Finding the biaxial strain in its plane at which Hf2SnSe3S3 (single layer) reaches a target film height

The goal is a film height of 3.22 Å for Hf2SnSe3S3 (single layer), within 0.01 Å, by adjusting the biaxial strain in its plane. The runs below were done with r2SCAN in VASP. Runs can be set up at -3, -1.5, 0, +1.5 and +3 %, but not at any setting other than these.

A first run at 0 % comes out at 3.32 Å. Too high so far. To see which way the value moves, a second run at -3 % is needed, and it gives 3.45 Å.

Drawing a straight line through the last two points puts the target near +2.3 %. I used +3 %, the closest available setting, and got 3.18 Å. The linear estimate from the last two runs is about +2.1 %. The nearest setting I can use is +1.5 %, and it gives 3.25 Å. No setting hits the target. The target of 3.22 Å lies between the results for +1.5 % and +3 %, which are neighbouring settings, but neither result is within tolerance. The closest is +1.5 %, with 3.25 Å. A straight line between the two results reaches the target at about +2.1 %.